# Screening crystals that contain phosphorus by their Young's modulus

The task is to pick, from 12 crystals that contain phosphorus, one with a Young's modulus of 114.9 GPa, allowing 2.0 GPa either way. The Young's modulus of each candidate is calculated with PET-MAD-S 1.6+D3(BJ) in UPET, one at a time.

For each candidate, the formation energy is known from previous calculations. These values are collected here.

\begin{tabular}{lrr}
\hline
candidate & structure & formation energy (eV/atom) \\
\hline
Ga4SbAs2P & Cm & -0.3701 \\
Al4AsP3 & I2\_12\_12\_1 & -0.6830 \\
Al2SbP & R3m & -0.3746 \\
InB5PN5 & Cm & -0.9469 \\
AlGa4Sb3AsP & Cm & -0.2960 \\
In3As2P & P3m1 & -0.3604 \\
Ga3In3Sb2As2P2 & Pmm2 & -0.2918 \\
GaP & wurtzite & -0.5121 \\
Al3SbAsP & Cm & -0.4730 \\
AlGa3In2AsP5 & P1 & -0.4719 \\
AlGa3In2As3P3 & P1 & -0.4536 \\
Mg3SbP & P3m1 & -0.6094 \\
\hline
\end{tabular}

Our choice was guided by earlier results for crystals that contain phosphorus, which show that those with a higher formation energy mostly have a lower Young's modulus.

First we calculate AlGa3In2AsP5, which gives 103.4 GPa. This is too low, so we next take a crystal with a lower formation energy: Mg3SbP, whose formation energy is -0.6094 eV/atom. It gives 41.6 GPa. The result for Mg3SbP moved away from the target, against the rule of thumb. So the formation energy is not all that counts, and we continue the search. Since we are below the target, we look for a lower formation energy. For InB5PN5 it is -0.9469 eV/atom, and the result is 120.7 GPa. That is too high. The next candidate should have a higher formation energy, so we choose Al4AsP3, with -0.6830 eV/atom, and obtain 115.1 GPa. This crystal is therefore the one we set out to find, with 114.9 GPa as the target, and no further candidates needed checking.